# The strain along [010] under uniaxial stress that gives CoNiCu (Cm) a chosen mean nearest-neighbour distance

For CoNiCu (Cm), the mean nearest-neighbour distance depends on strain along [010] under uniaxial stress. The aim is a value of 2.432 Å, within 0.002 Å. The calculations are done with MACE-MPA-0 in MACE. The settings at which a calculation may be performed are restricted to -3, -2, -1 and 0 %.

At 0 %, the first run yields 2.465 Å. So far the result was too high. It is known that stretching a crystal usually moves its atoms apart. That pointed to -1 % as the next setting. The run gave 2.464 Å. The last change helped but fell short. Continue in the same direction to -2 %. There the value is 2.453 Å. Progress, but not enough. The next run goes further, to -3 %. The result is 2.432 Å. This is within the tolerance. The search ends here.